## Screening crystals that contain iron by density of states near the Fermi level

The task is to find which of 11 crystals that contain iron has a density of states near the Fermi level of 0.40 states/eV per atom, to within 0.02 states/eV per atom. Calculations with rev-vdW-DF2 in VASP give the density of states near the Fermi level of one candidate at a time. The following table reports the mean nearest-neighbour distance of each candidate as known from earlier calculations.

| candidate | structure | mean nearest-neighbour distance (Å) |
|---|---|---|
| FeBN2 | P-3m1 | 1.6194 |
| CrFeBr4 | Cm | 2.5717 |
| FeS | NiAs type | 2.2995 |
| FeNiTeSe | Pmm2 | 2.3876 |
| FePb2N2 | I4/mmm | 2.0887 |
| FeTe | P4/nmm | 2.5665 |
| VFeN2Cl2 | P-6m2 | 2.0448 |
| FeCl2 | P-3m1 | 2.4494 |
| TaFeS4 | P-6m2 | 2.3760 |
| FeTe | rock salt | 2.7005 |
| Fe2TeSe | P4mm | 2.4304 |

Earlier results indicate that, within crystals that contain iron, the density of states near the Fermi level is mostly higher where the mean nearest-neighbour distance is larger. This trend guides the selection.

For the first candidate, CrFeBr4, the calculation gives 0.73 states/eV per atom.

To bring the result down, the next candidate is TaFeS4, whose mean nearest-neighbour distance of 2.3760 Å is smaller. It gives 0.65 states/eV per atom.

Since the value is too high, the search moves to FeS, whose mean nearest-neighbour distance is smaller at 2.2995 Å. Its result is 1.01 states/eV per atom.

The result for FeS moves away from the target, against the rule of thumb, so the mean nearest-neighbour distance is not all that matters. The search goes on. To bring the result down, the next candidate is VFeN2Cl2, whose mean nearest-neighbour distance of 2.0448 Å is smaller. It gives 0.44 states/eV per atom.

Too high, so we pick a crystal with a smaller mean nearest-neighbour distance. The choice is FeBN2, at 1.6194 Å, which gives 0.41 states/eV per atom.

With this result, the search has found the crystal it looks for.